Al2Ga4As3N3 (P3m1): solving for the biaxial strain in the (0001) plane at a wanted density

The aim is the biaxial strain in the (0001) plane at which Al2Ga4As3N3 (P3m1) has a density of 5.303 g/cm³ (tolerance 0.010 g/cm³). Runs were done with PET-MAD-S 1.6 in UPET 0.3.1. Only -3, -2, -1 and 0 % can be run, and nothing in between.

Starting at 0 % gives 5.095 g/cm³. The last value is too low, and stretching a crystal usually lowers its density. The next setting is therefore −1 %, with a result of 5.162 g/cm³. A straight-line estimate through the last two runs gives about −3.1 %. Running the nearest setting, −3 %, yields 5.302 g/cm³. The target was 5.303 g/cm³, and this result is within the tolerance, which ends the search.

Below is the complete record of runs, in chronological order.

```
strain (%)  density (g/cm³)
0                     5.095
−1                    5.162
−3                    5.302
```